Finding the biaxial strain in the (001) plane that gives TiFe (CsCl type) the density we want

At what biaxial strain in the (001) plane does the density of TiFe (CsCl type) reach 6.715 g/cm³, to within 0.020 g/cm³? In this example we answer that question with PBEsol calculations in VASP 6.6.1. Runs are possible at 0, +1.2, +2.4 and +3.6 %, and at no other settings in between or beyond these.

We begin at 0 %, which gives 6.969 g/cm³. At the moment the value is too high. It helps to recall that stretching a crystal usually lowers its density. Following this, we choose +1.2 %, and the result is 6.843 g/cm³. Fitting a straight line to the last two runs puts the target at about +2.4 %. Running at the nearest available setting, +2.4 %, we obtain 6.718 g/cm³. That falls within the tolerance, and the search is complete.

For reference, here are all of the runs from this example, in the order we made them.

| strain (%) | density (g/cm³) |
|---|---|
| 0 | 6.969 |
| 1.2 | 6.843 |
| 2.4 | 6.718 |